# Locating a crystal with a given substitution energy among chlorine-doped crystals that contain selenium

The task is to find, among 12 chlorine-doped crystals that contain selenium, one with a substitution energy of -0.755 eV within 0.070 eV. Candidates are calculated one after another using PET-OMat-S+D3(BJ) in UPET.

The following table gives the distance to the site's neighbours for each candidate, as found in earlier calculations.

| candidate | crystal structure | defect | mean distance to neighbours (Å) |
|---|---|---|---|
| Mo2SeS3 | P-3m1 | Cl-doped, cell of 36 atoms | 2.474 |
| WMoSe2S2 | P3m1 | Cl-doped, −1.5% biaxial strain in the (0001) plane, cell of 24 atoms | 2.456 |
| Hf2TiSe3S3 | P3m1 | Cl-doped, cell of 36 atoms | 2.596 |
| W4SeS7 | P3m1 | Cl-doped, cell of 36 atoms | 2.508 |
| Hf4SeS7 | P3m1 | Cl-doped, cell of 36 atoms | 2.674 |
| Sb2TeSe2 | R3m | Cl-doped, cell of 35 atoms | 3.081 |
| WMo3Se5S3 | P3m1 | Cl-doped, cell of 36 atoms | 2.526 |
| ZrSeS | P3m1 | Cl-doped, cell of 27 atoms | 2.699 |
| WMo3Se3S5 | Pm | Cl-doped, cell of 24 atoms | 2.481 |
| BiSbTeSe2 | Cm | Cl-doped, cell of 30 atoms | 2.916 |
| Hf2Si2SeS | P4mm | Cl-doped, cell of 24 atoms | 2.706 |
| GaSe | R3m | Cl-doped, −1% biaxial strain in the (0001) plane, cell of 28 atoms | 2.548 |

For chlorine-doped crystals that contain selenium, previous calculations suggest that as the distance to the site's neighbours rises, the substitution energy tends to fall. We choose the next candidate on that basis.

First, Cl-doped Hf4SeS7 is calculated, giving a substitution energy of -0.545 eV. This is too high, so the next candidate should have a larger distance to the site's neighbours: Cl-doped Hf2Si2SeS, with 2.706 Å. It gives 0.620 eV. The result for Cl-doped Hf2Si2SeS moved away from the target, against the rule of thumb, so the distance to the site's neighbours is not all that matters. The search continues. Since the value is too high, we try Cl-doped Sb2TeSe2, whose distance to the site's neighbours is larger at 3.081 Å. The result is -0.703 eV. This crystal meets the requirement, so no further candidates need to be checked.